Using PBEsol in VASP, we calculate the refractive index of 10 crystals of space group Fm-3m one at a time until one reaches 2.184, within 0.030. Earlier calculations give the band gap of each candidate, as listed in the following table.

```
candidate  band gap (eV)
Cs2NaYF6             7.1
Sr2ZrSnO6            4.1
Sr6ZrO8              3.8
Sr2VGaO6             1.4
SrMgTi2O6            1.9
TiSiPb2O6            1.7
Cs2SeBr6             1.7
Rb2PtCl6             1.8
Sr2ZnWO6             2.8
BaSrZr2O6            3.2
```

Earlier results for crystals of space group Fm-3m show that those with a larger band gap mostly have a lower refractive index. This trend guides the choice among the candidates.

1. The search starts with Cs2NaYF6, whose refractive index is found to be 1.529.
2. This is too low, so a crystal with a smaller band gap is chosen next: Sr6ZrO8, with a band gap of 3.8 eV. It gives 1.923.
3. As the value is too low, the next candidate should have a smaller band gap. For Sr2ZnWO6, with 2.8 eV, the calculation gives 2.190.

The search thus ends with this crystal, which matches the target of 2.184 within the tolerance. In total it took three runs.